This search looked for the isotropic strain that brought the pressure of C (diamond) to 32.8 GPa, within 3.0 GPa, using LDA calculations in the unnamed plane-wave code. No runs were possible at settings other than -3, -2.5, -2, -1.5, -1, +0.5, +1, +1.5, +2, +2.5 and +3 %.

A first run was made at +2 %, giving −24.9 GPa. The value so far was too low. Since compressing the lattice raises the pressure, the next run used −1.5 %, which gave 23.0 GPa. A straight line through the last two runs reached the target at about −2.22 %. The nearest available setting was −2 %, which gave 31.6 GPa. Since this lay within the tolerance, the search was complete.